**Biaxial strain in the (001) plane and the volume per atom of CuBSe2 (I-42d): locating a target value**

Find the biaxial strain in the (001) plane for which the volume per atom of CuBSe2 (I-42d) equals 16.80 Å³, within 0.05 Å³. The calculations use r2SCAN and run in VASP. The runs can be done at -4.5, -3, -1.5 and 0 %. No other settings are possible.

At -1.5 %, the first calculation gives 16.66 Å³. The value so far is too low. We know that stretching a crystal usually gives it more volume. So the next setting is 0 %, on the side this points to. It gives 16.91 Å³. The settings -1.5 % and 0 % are neighbours. The target 16.80 Å³ lies between their results, but neither result is within the tolerance. The closest is 0 %, with 16.91 Å³. A straight line between the two results reaches the target at about -0.7 %.